Take Al2GaInO6 (R3). Which biaxial strain in the (10-10) plane gives it a volume per atom of 9.63 Å³, to within 0.02 Å³? We'll find out by running MACE-MPA-0 in MACE 0.3.16. The choices are -3.6, -2.4, -1.2 and 0 %. Those are the only settings we can run.

We start at 0 %. That gives 10.05 Å³. Our value is too high. Because stretching a crystal usually gives it more volume, the next step is -2.4 %. It gives 9.76 Å³. Put a straight line through those two points. The target sits at roughly -3.5 %. We run -3.6 %, the nearest setting, and get 9.62 Å³. Close enough to 9.63 Å³. We can stop.